Adjusting the share of Al replaced by In to obtain a chosen volume per atom for Al (fcc)

This study searches for the share of Al replaced by In that brings the volume per atom of Al (fcc) to 20.60 Å³, to within 0.30 Å³, using LDA calculations in Quantum ESPRESSO. Only the settings 0, 25, 50 and 75 % were available for the runs.

Starting from 75 %, the first result is 22.73 Å³.

The opening run sat at one end of the available settings, and the value it produced was too high. The remaining candidates all lie on one side, so 50 % comes next. Its result is 20.55 Å³.

The result lies within the tolerance, and the search is complete after two runs.